A search among crystals that contain sulfur for a prescribed density

Among 13 crystals that contain sulfur, a crystal is sought whose density equals 7.4 g/cm³ to within 0.1 g/cm³. Candidates are calculated one after the other with HSE06+D3 in VASP 6.6.1. The table below lists the candidates together with their mean atomic masses, which are already known.

| candidate | structure | mean atomic mass (u) |
|---|---|---|
| As2H2C9S2Cl2 | P-1 | 23.2 |
| Mo2SeS3 | Pm | 61.2 |
| Ga4Se3S | Cm | 68.5 |
| H15C14SO | P-1 | 7.5 |
| HfTiS4 | C2/m | 59.1 |
| NbS3 | P-1 | 47.3 |
| Sb6Te3Se4S2 | P-1 | 99.6 |
| Zr2Se3S | P-3m1 | 75.2 |
| Si2SeS3 | P-3m1 | 38.6 |
| HgS | Pnma | 116.3 |
| Zr3Se5S | R3 | 77.8 |
| Y2Bi2Te3S3 | Pm | 107.5 |
| ZrTiS6 | Pm | 41.4 |

Within crystals that contain sulfur, earlier results show a higher density mostly accompanying a higher mean atomic mass, which guides the selection. A first calculation for Si2SeS3 yields 3.3 g/cm³. The result lies below the target. Moving to a higher mean atomic mass, the next candidate is HgS, at 116.3 u, and it gives 7.4 g/cm³. The search is complete, since this crystal meets the target, 7.4 g/cm³.